Sought: the strain along [1-100] under uniaxial stress that gives YAlO3 (R32) a minimum direct gap of 4.08 eV, within 0.01 eV. All runs were made with PBEsol in the unnamed code. No settings other than -1.2, 0, +1.2 and +2.4 % were considered in the calculations.

A first run is made at 0 %. It gives 4.26 eV.

As the value is too high and a single run gives no direction, a further run at −1.2 % is required. It gives 4.36 eV.

A linear estimate through the last two results gives about +2.2 %. The closest available setting, +2.4 %, is used next and yields 4.08 eV.

The search ends at +2.4 %, where 4.08 eV meets the target. Three runs were needed.